**Crystals of three elements with a prescribed band gap**

The question is which of 13 crystals of three elements has a band gap of 3.355 eV, within 0.100 eV. The band gap is calculated with HSE06 in VASP, one candidate at a time. The calculations start from structures relaxed earlier with PBEsol.

Each candidate's mean atomic mass, known beforehand, is given below.

| candidate | structure | mean atomic mass (u) |
|---|---|---|
| TiGeO3 | P4mm | 34 |
| CdPbS2 | P3m1 | 96 |
| NaBO2 | P2_1/c | 16 |
| Al2SnO5 | Pnma | 32 |
| K2AuP | Cmcm | 77 |
| Sr3ZnO4 | Pm-3m | 49 |
| Ni4SiGe | Pmn2_1 | 56 |
| MgMn3Se4 | P-4m2 | 63 |
| ZnHgS2 | P-4m2 | 83 |
| Na4SeS | Pmmn | 34 |
| BaPb3Se4 | Pm-3m | 134 |
| CuAgO | Cmme | 62 |
| SrTiO3 | P4/mbm | 37 |

In crystals of three elements, as earlier results show, the band gap mostly falls as the mean atomic mass rises, being smaller where the mean atomic mass is higher, and the choice follows this. First, K2AuP is calculated, giving 1.525 eV. This result is too low, so a crystal with a lower mean atomic mass is taken next: SrTiO3, with a mean atomic mass of 37 u. It gives 3.327 eV. The result meets the target of 3.355 eV within the tolerance, so this is the crystal sought.